Finding the biaxial strain in the (0001) plane that gives La2O3 (P-3m1) a chosen volume per atom

The aim is to find the biaxial strain in the (0001) plane at which La2O3 (P-3m1) has a volume per atom of 16.74 Å³, to within 0.04 Å³. Each trial setting is calculated with PBE+D3(BJ) using SIESTA. Runs are available at -3, -1.5, 0, +1.5 and +3 % and at no other settings.

The search opens with a run at 0 %, which gives 16.37 Å³. The value obtained so far is too low. Since stretching a crystal usually gives it more volume, the next run uses +3 %, which gives 16.73 Å³. This is within the tolerance, so the search is complete.